Aim: a crystal among 14 crystals of four elements with a volume per atom of 23.292 Å³, within 0.800 Å³. Method: r2SCAN in the unnamed code, one candidate at a time. I use the known mean atomic mass of each candidate, given in this table:

```
candidate	structure	mean atomic mass (u)
BaCaTi2O6	Pmm2	37
ZnAg2SnS4	I-42m	66
ScAlGa2O6	C2/m	31
Li6Si2SnF18	P3	21
Sr2CaV2O7	Amm2	36
Ge6Te3SeS2	Pmmm	80
Ti3WSi2Ge2	Pmmm	66
Zr4Ti3SnO16	Pmm2	37
SnPb4TeSe4	R3m	139
BaTi2PbO6	Pmm2	54
SrCd2BiSb	P3m1	129
InGaZnO4	R3m	45
Ba2ScTiO6	Fm-3m	46
Ba2HfTiO6	Fm-3m	60
```

Earlier results for crystals of four elements show that those with a higher mean atomic mass mostly have a larger volume per atom. I use this to guide the choice of the next candidate. I begin with Li6Si2SnF18 and obtain a volume per atom of 10.209 Å³. The last value is too low. I continue with Ge6Te3SeS2, whose mean atomic mass of 80 u is higher, and get 23.801 Å³. With this crystal the target is met, and I end the search after two runs.